The question was which share of Cd replaced by Mg gave CdO (rock salt) a density of 3.60 g/cm³, within 0.20 g/cm³. It was answered with calculations using PBE in VASP 6.6.1. The set of settings at which runs could be made was restricted to 0, 25, 50, 75 and 100 %.

The search began at 75 %, which gave 4.72 g/cm³. As the value exceeded the target and one run could not show the direction, a second run was made at 25 %. It returned 6.84 g/cm³. As the result had moved away from the target, the direction was reversed and 100 % was tried. It gave 3.50 g/cm³. This met the tolerance, and no further runs were needed. In total, three runs were made.